**A target ionisation energy among films that contain cadmium**

Among 10 films that contain cadmium, we look for an ionisation energy of 6.47 eV, within 0.04 eV. Calculations with HSE06@PBE in GPAW 26.7.0 handle one candidate at a time. A separate method, PBE, was used to relax the structures first.

Earlier calculations already give the band gap of each candidate. The table below lists them.

| candidate | crystal structure | film | band gap (eV) |
|---|---|---|---|
| ZnCdO2(010) | Pmc2_1 | 18.2 Å | 1.5 |
| CdTe(11-20) | wurtzite | 7.0 Å | 2.4 |
| Cd3Cl2F4(111) | – | 10 Å, Cl at the surface | 4.1 |
| Cd2TeSe(11-20) | R3m | 6.8 Å | 2.1 |
| Cd3TeSeS(010) | Imm2 | 11.1 Å | 1.7 |
| Zn3CdS4(11-20) | P3m1 | 9.8 Å | 3.2 |
| ZnCd2Se3(100) | I-4m2 | 4.3 Å | 2.8 |
| Cd2SeS(11-20) | R3m | 6.4 Å | 2.4 |
| ZnCdSeS(11-20) | R3m | 8.2 Å | 2.6 |
| MgCdSeS(11-20) | R3m | 4.2 Å | 3.5 |

Earlier results for films that contain cadmium show a pattern. Those with a larger band gap mostly have a higher ionisation energy. That helps steer the search.

The search opens with Cd3Cl2F4(111). Its ionisation energy is 9.16 eV.

The result is too high. The next pick is Cd3TeSeS(010), with a smaller band gap of 1.7 eV. It returns 5.89 eV.

Drawing a straight line through the last two results suggests a band gap of about 2.1 eV. Next is Cd2TeSe(11-20), which comes nearest with 2.1 eV. It returns 5.94 eV.

The result falls short. We turn to a crystal with a larger band gap: ZnCdSeS(11-20), at 2.6 eV. Its result is 6.50 eV.

It lies within the tolerance, so this is the crystal that was sought. The search took four runs.